### Tuning the band gap of Al2GaN3 (P3m1) by biaxial strain in the (0001) plane

At what biaxial strain in the (0001) plane does Al2GaN3 (P3m1) attain a band gap of 4.021 eV, to within 0.004 eV? Calculations with HSE06@PBE in GPAW 26.7.0 are used to answer this. Structural relaxation was carried out beforehand with a different method, PBE. Calculations are available only at the following settings: -0.5, 0, +0.5 and +1 %.

A first calculation is made at 0 % and returns 4.080 eV.
The result lies above the target. To establish which way to proceed, the calculation is repeated at +1 %, with the result 4.019 eV.
The target of 4.021 eV is thereby met within the tolerance, and the search stops here.
Interpolating between the calculated points, the setting for exactly 4.021 eV is estimated at about +0.967 %.